Our aim is a volume per atom of 21.326 Å³ for LuAu (CsCl type), within 0.030 Å³, by choosing the biaxial strain in the (111) plane. We find the right setting through PET-OMat-S calculations done with UPET 0.3.1. Keep in mind that runs are possible at -3, -2, -1 and 0 % and at no other settings.

At -2 %, the first calculation yields 21.491 Å³. The result is too high. Physics helps with the next choice here: stretching a crystal usually gives it more volume. Following this, we move to -3 %, which gives 21.318 Å³. That lies close enough to the target of 21.326 Å³, and the search is complete after two runs.